Out of 12 films that contain oxygen, we wanted the one whose ionisation energy is 5.6 eV, give or take 0.1 eV. Each candidate was calculated in turn with HSE06@PBE, using GPAW. The structures were not relaxed with the same method. That step had been done with PBEsol beforehand.

Here is the band gap of each candidate, taken from earlier calculations:

| candidate | crystal structure | film | band gap (eV) |
|---|---|---|---|
| YTaO4(100) | P2_1 | 10.2 Å | 4.854 |
| Mg5Zn2O7(100) | C2/m | 9.4 Å | 3.768 |
| MgCd2O3(11-20) | P3m1 | 3.4 Å | 3.127 |
| MgSnO3(0001) | R-3 | 4.7 Å | 4.733 |
| MgPbO2(100) | P4/nmm | 4.0 Å | 2.792 |
| SnSiO4(010) | Cmmm | 6.4 Å | 3.327 |
| SrCa3O4(010) | C2/m | 5.2 Å | 2.779 |
| Mg2CdO3(010) | Immm | 6.7 Å | 3.354 |
| Zn2GeSn2O8(100) | C2/m | 10.4 Å | 3.604 |
| Si2Te3O10(001) | – | 9 Å, Si at the surface | 4.927 |
| NbGaO4(100) | I-4m2 | 3.8 Å | 5.657 |
| YNbO4(010) | C2/c | 10.9 Å | 5.436 |

Earlier results for films that contain oxygen show that those with a larger band gap mostly have a higher ionisation energy. That gives a sensible way to choose which candidate to try. I started with MgSnO3(0001), which gives 6.9 eV. This is more than the target, which points toward a smaller band gap. Mg5Zn2O7(100), with 3.768 eV, gives 6.1 eV. A straight line through the last two results puts the target at a band gap of about 3.165 eV. Of the crystals left, MgCd2O3(11-20) comes nearest (3.127 eV), and it gives 6.8 eV. Against expectation, the result for MgCd2O3(11-20) is further from the target. The band gap is evidently not the whole story, so the search continues. Since the result exceeds the target, the next candidate is chosen with a smaller band gap. This is SrCa3O4(010), with a band gap of 2.779 eV, and its calculation yields 4.4 eV. A linear estimate from the last two runs gives a band gap of roughly 2.953 eV. The nearest crystal still available is MgPbO2(100) (2.792 eV), with a result of 5.6 eV. That is close enough to 5.6 eV, so the search stops with this crystal.